Using WC in ABINIT, I calculate the band gap of one candidate at a time, looking among 11 crystals that contain magnesium for a value of 0.41 eV within 0.07 eV. All calculations start from structures relaxed with PBEsol. The table shows the mean atomic mass, which is known for all candidates.

```
candidate    structure  mean atomic mass (u)
MgCd3Te2Se2         Pm                    97
Mg3AsH3          Pm-3m                    22
MgZnSnO4          Imma                    39
MgZnO2             R3m                    30
MgHg2S3           P3m1                    87
Mg3SbAs           P2/m                    54
Mg4TeS3           P3m1                    40
MgZn3O4           P3m1                    36
MgZn2S3           P3m1                    42
Mg2TeSe         Pmn2_1                    64
MgTiO3             R-3                    24
```

Among crystals that contain magnesium, a higher mean atomic mass has mostly gone with a smaller band gap in earlier results. This guides which candidate I try next.

1. I start with MgZnO2, which gives 1.66 eV.
2. The result is above the target. Next is Mg2TeSe, whose mean atomic mass is higher at 64 u. It gives 1.88 eV.
3. The run for Mg2TeSe goes against the tendency. Other factors besides the mean atomic mass matter. Because the value is too high, the search turns to MgCd3Te2Se2, which has a higher mean atomic mass (97 u). The calculation gives 0.41 eV.

It matches the target of 0.41 eV, and I stop after three runs.